The question was which of 11 crystals of the CsCl type would reach an elastic constant C11 of 142.53 GPa, to within 10.00 GPa. To answer it, the elastic constant C11 was calculated for one candidate after another with PET-OMAD-S, using UPET 0.3.1. From earlier calculations, the mean nearest-neighbour distance of every candidate was already known. These values are listed below.

```
candidate  mean nearest-neighbour distance (Å)
LaMg                                    3.3919
RuSi                                    2.5191
HfOs                                    2.7922
ZrOs                                    2.8128
CsCl                                    3.5188
TiOs                                    2.6507
TiRe                                    2.6701
MgAg                                    2.8409
SrCa                                    3.8945
RbCl                                    3.3658
MnSi                                    2.3967
```

The choice was guided by earlier results for crystals of the CsCl type, in which a larger mean nearest-neighbour distance was mostly found together with a lower elastic constant C11. For the first candidate, RbCl, the elastic constant C11 was 43.28 GPa. To bring the value up, a candidate with a smaller mean nearest-neighbour distance was needed. The choice was MgAg, at 2.8409 Å, and its result was 80.30 GPa. The value was too low. The next candidate therefore had a smaller mean nearest-neighbour distance: TiOs, with 2.6507 Å, which gave 406.52 GPa. A linear estimate from the last two results placed the target at a mean nearest-neighbour distance of about 2.8046 Å. The nearest candidate left was ZrOs (2.8128 Å), which gave 348.67 GPa. In total, four runs were made. Judging from the results and the rule used for the search, the mean nearest-neighbour distance of the wanted crystal was expected to lie between 2.8128 Å and 2.8409 Å. None of the remaining candidates had a mean nearest-neighbour distance in this range, so the search ended there. The closest value had been 80.30 GPa, obtained for MgAg.